Mean nearest-neighbour distance of TiW2MoSe8 (Pmm2) as a function of biaxial strain in the (010) plane

For TiW2MoSe8 (Pmm2), the biaxial strain in the (010) plane is sought at which the mean nearest-neighbour distance equals 2.5354 Å to within 0.0010 Å. The runs are done with r2SCAN+D3(BJ) in VASP 6.6.1. The available settings are limited to -1, 0, +1 and +2 %.

The search starts at 0 %, which gives 2.5288 Å. So far the value was too low. The next setting, +1 %, lies on the side indicated by the fact that stretching a crystal usually moves its atoms apart. Its result was 2.5357 Å. This meets the target of 2.5354 Å within the tolerance, and the search stops after two runs.